Dependence of the density of GaB3Sb2As2 (P3m1) on pressure

The aim is to find the pressure for which GaB3Sb2As2 (P3m1) has a density of 5.96 g/cm³, to within 0.03 g/cm³. Calculations with PBEsol, carried out in GPAW 26.7.0, serve this purpose. Only the settings 0, 4, 8 and 12 GPa are accessible to calculation.

The starting point is 8 GPa, which gives 6.17 g/cm³.

It is known that pressure raises the density. As the value at this stage is too high, the search proceeds to 4 GPa, which gives 5.97 g/cm³. With this result the target of 5.96 g/cm³ is met within the tolerance, and the search is complete.